A target longitudinal speed of sound among crystals that contain germanium

Which of 10 crystals that contain germanium has a longitudinal speed of sound of 7.83 km/s, within 0.20 km/s? We calculated the longitudinal speed of sound for one candidate at a time with PET-OMAD-S in UPET.

The candidates with their known mean atomic mass:

| candidate | mean atomic mass (u) |
|---|---|
| VSiGe (I4mm) | 50.6 |
| SiGe3Sn2 (P3m1) | 80.6 |
| Hf2SiGeO8 (Pmmm) | 48.8 |
| Au6GeSn (Pmm2) | 171.6 |
| K4Na4SiGe3As8 (C2) | 54.7 |
| BaGaGeH (P3m1) | 70.2 |
| Si4GeSn2C (Cm) | 54.3 |
| Si7GeC8 (R3m) | 22.8 |
| Ba5Ge3H (I4/mcm) | 100.6 |
| Sr3Ga3Si2GeH3 (R3) | 50.3 |

For crystals that contain germanium, earlier results show that a higher mean atomic mass mostly goes with a lower longitudinal speed of sound. The choice of candidate follows this. For Si4GeSn2C, the first candidate, the longitudinal speed of sound is 5.61 km/s. Too low. A lower mean atomic mass should help, so Si7GeC8 (22.8 u) comes next, giving 10.99 km/s. A straight line through the last two results puts the target at a mean atomic mass of about 41.3 u. Of those left, Hf2SiGeO8 comes nearest (48.8 u), and it gives 6.84 km/s. No crystal was found. On the evidence gathered and the rule steering the search, the mean atomic mass ought to lie between 22.8 u and 48.8 u, and no untried candidate has a mean atomic mass in that range. The best result was Hf2SiGeO8's, at 6.84 km/s.